For VMoN2 (P-6m2), the aim is to locate the thickness of a film with (11-20) faces at which the density of states near the Fermi level equals 0.29 states/eV per atom within 0.01 states/eV per atom. The runs below were done with HSE06 in the unnamed plane-wave code. The crystal structures used here had been relaxed beforehand with r2SCAN. For this question the available runs cover 4.2, 5.6, 7 and 8.4 Å only.

A first calculation at 4.2 Å returns 0.40 states/eV per atom.

Too high at the extreme setting, so the next run moves inward. At 5.6 Å the result is 0.39 states/eV per atom.

The last step went the right way but not far enough, so the next run is at 7 Å, further on, and gives 0.29 states/eV per atom.

This result lies within the tolerance, and the search ends.